Selecting one of the crystals that contain germanium by its maximum zone-centre phonon frequency without LO shift

Aim: to find which of 12 crystals that contain germanium has a maximum zone-centre phonon frequency without LO shift of 411.3 cm⁻¹, within 20.0 cm⁻¹. The maximum zone-centre phonon frequency without LO shift is calculated with MACE-MPA-0 in MACE, one candidate at a time. Known mean atomic mass of the candidates:

| candidate | structure | mean atomic mass (u) |
|---|---|---|
| Si9Ge | R3m | 32.54 |
| SiGeO4 | F-43m | 27.45 |
| ZrTi3Si3Ge | Pm | 48.96 |
| TiGe2O6 | C222 | 32.12 |
| Ti3Ir3Si2Ge | P-6 | 94.34 |
| HfTiGe2O6 | I4mm | 46.76 |
| GeC | P6_3mc | 42.32 |
| ZrSiGePbO8 | P2 | 43.93 |
| Y2SiGeO7 | Pm | 35.50 |
| V4Ni4Si3Ge | Pm | 49.62 |
| Ge3Sn4Pb | Pm | 112.49 |
| Si2GeSnO8 | Pm | 31.29 |

The choice is guided by earlier results for crystals that contain germanium: in most of them, a higher mean atomic mass is accompanied by a lower maximum zone-centre phonon frequency without LO shift.

First to be calculated is Ge3Sn4Pb, with 195.1 cm⁻¹. This is too low, so a crystal with a lower mean atomic mass is taken next: Ti3Ir3Si2Ge, with 94.34 u. It gives 419.6 cm⁻¹. That identifies the crystal in question, and the search stops here.